The task is to find the biaxial strain in the (110) plane at which HfC (rock salt) has a mean nearest-neighbour distance of 2.279 Å. A deviation of 0.001 Å is allowed. Each run uses PBEsol in VASP. Only a fixed set of settings is available. These are -1, -0.5, 0, +0.5 and +1 %.

At 0 %, the first run gives 2.302 Å.

The result so far is too high. We know that stretching a crystal usually moves its atoms apart. So the next run uses -0.5 %. It gives 2.291 Å.

A straight line through the last two runs reaches the target at about -1.05 %. The nearest available setting is -1 %. It gives 2.279 Å.

2.279 Å at -1 % is within the tolerance. The search is complete after three runs.

The following table summarizes each run from the steps above. Rows appear in the order of the calculations.

| strain (%) | mean nearest-neighbour distance (Å) |
|---|---|
| 0 | 2.302 |
| -0.5 | 2.291 |
| -1 | 2.279 |